The goal is a maximum zone-centre phonon frequency without LO shift of 246.5 cm⁻¹, within 20.0 cm⁻¹, among 10 crystals that contain molybdenum. Each candidate is calculated in turn, using PBEsol in VASP.

The table below lists the mean atomic mass of each candidate, which is already known.

| candidate | structure | mean atomic mass (u) |
|---|---|---|
| TiMo2CN2 | P-6m2 | 46.6 |
| TaIr2Mo | P4/mmm | 165.3 |
| MoSiGe | I4mm | 65.6 |
| TaWMo2Si8 | Cmm2 | 65.1 |
| CsMo2BO8 | P-3m1 | 38.6 |
| NbMoSiC | Pmm2 | 57.2 |
| Pt5Mo | P-62m | 178.6 |
| Ti2Al5Mo | P4/mmm | 40.8 |
| MoSnS4 | I-4 | 57.1 |
| Nb2Mo3 | C2/m | 94.7 |

For crystals that contain molybdenum, earlier results mostly pair a higher mean atomic mass with a lower maximum zone-centre phonon frequency without LO shift. Candidates are picked with this in mind.

We start with TiMo2CN2, which gives 691.3 cm⁻¹. Above target, so we choose a higher mean atomic mass. TaIr2Mo (165.3 u) gives 232.8 cm⁻¹. This crystal is the one sought, so the search ends after two runs.